At which share of P replaced by As the band gap of ZnGeP2 (I-42d) reaches 0.67 eV, within 0.06 eV, is determined below by a series of PBE calculations in CP2K. The available runs are restricted to the settings 0, 25, 50, 75 and 100 %.

The search starts at 100 %, where the result is 0.00 eV. Because the initial run was made at the extreme setting and its value was too low, the search could continue in one direction only. At 50 % the value is 0.48 eV.

Drawing a straight line through the two most recent results gives about 30 % for the target. The run at 25 %, the nearest available setting, gives 0.78 eV. Neither 25 % nor 50 %, which are neighbours among the available settings, gives a result within the tolerance, although the target of 0.67 eV lies between them. The nearest is 25 % with 0.78 eV. Interpolating linearly, the target would be reached at about 34 %.